The question is at which biaxial strain in the (10-10) plane the strain normal to the plane of In2SbAs (R3m) reaches −0.45 %, within 0.08 %. Calculations with PBEsol in the unnamed code are used to answer it. It should be recorded that runs were possible at -1, -0.5, +0.5 and +1 % and at no other settings.

Starting at −1 %, the calculation yielded 0.82 %. The present result is too high, and because a crystal that is stretched in a plane usually gets thinner across it, the appropriate side of the range is clear. The next run, at +0.5 %, returned −0.40 %. The target is thus met within the tolerance, and the search concludes.